Which of 10 crystals of space group C2/m has a longitudinal speed of sound of 5.534 km/s, within 0.200 km/s? The longitudinal speed of sound is calculated with PET-OMat-S in UPET, one candidate at a time. Candidates listed with their known mean atomic mass:

| candidate | mean atomic mass (u) |
|---|---|
| ZrHf2CrC4 | 68.53 |
| MgAlMo4 | 72.51 |
| ScAl2Ga2N5 | 30.84 |
| CoCu3 | 62.39 |
| VCrB2 | 31.14 |
| VCo4Mo | 63.77 |
| Fe3CoPt4 | 125.85 |
| Al5Fe2Ni3 | 42.27 |
| Cu3Ir | 95.71 |
| V3CrO8 | 27.73 |

The candidates are crystals of space group C2/m. Earlier results for crystals of space group C2/m indicate that a higher mean atomic mass mostly comes with a lower longitudinal speed of sound, and this guides which candidate is tried. A first calculation for Cu3Ir yields 4.529 km/s. Below target, so a lower mean atomic mass is needed. MgAlMo4, at 72.51 u, gives 5.521 km/s. This crystal is the one that was looked for. No further candidates are checked.